Finding the share of Ru replaced by Co that gives AlRu (CsCl type) a target transverse speed of sound

This search asks at which share of Ru replaced by Co the transverse speed of sound of AlRu (CsCl type) reaches 3.984 km/s, within 0.040 km/s. PET-OMAD-S calculations in UPET answer it. A run is possible at 0, 25, 50, 75 and 100 %, and at no setting in between or beyond.

At 75 %, the first calculation yields 4.216 km/s.

Too high, but one run leaves the direction unknown. We therefore run at 25 %, which yields 3.767 km/s.

A linear estimate from the last two runs puts the target near 49 %. We run at 50 %, the closest setting available, and obtain 3.983 km/s.

This lies within the tolerance, so the search stops.